The pressure at which ZnSiN2 (R3m) attains a given minimum direct gap

For ZnSiN2 (R3m), the aim is a minimum direct gap of 1.183 eV, within 0.020 eV, by adjusting the pressure. Each run is calculated with LDA in VASP. The calculations start from structures relaxed earlier with r2SCAN. No settings other than 0, 5, 10 and 15 GPa were accessible to the calculations.

The search starts at 0 GPa, which gives 0.846 eV. The value from the first run, made at an extreme setting, lies below the target. With the search thus confined to one side, 10 GPa follows and gives 1.074 eV.

By a linear estimate from the last two runs, the target lies at about 14.8 GPa. The nearest setting, 15 GPa, yields 1.180 eV. This lies within the tolerance, and the search ends after three runs.